Which of 11 crystals of space group P3m1 that contain carbon has a transverse speed of sound of 1.8 km/s, within 0.1 km/s? We calculate the transverse speed of sound with PET-MAD-S 1.6 in UPET, one candidate at a time. Here is the volume per atom of each candidate, as found in earlier calculations.

| candidate | volume per atom (Å³) |
|---|---|
| Hf2VCN2 | 10.92 |
| Si9Ge2PbC12 | 11.20 |
| NbVCO | 10.08 |
| Ti2VCN2 | 9.42 |
| TaWSiC | 13.07 |
| HfTiCN | 10.96 |
| NbWSiC | 13.14 |
| Ru2Mo2As3C | 13.96 |
| Ta3NbC2 | 13.89 |
| Zr2VCN2 | 11.25 |
| GePb3C2 | 22.97 |

Earlier results for crystals of space group P3m1 that contain carbon show that those with a larger volume per atom mostly have a lower transverse speed of sound. We use this to guide the choice.

The first candidate is TaWSiC. Its transverse speed of sound comes out as 3.3 km/s.

This is too high, so we go to a crystal with a larger volume per atom. That is Ru2Mo2As3C, with 13.96 Å³. Its result is 2.7 km/s.

The result is too high. We move to a larger volume per atom and take GePb3C2 (22.97 Å³). It gives 1.8 km/s.

That is close enough to 1.8 km/s. This crystal is the one we wanted.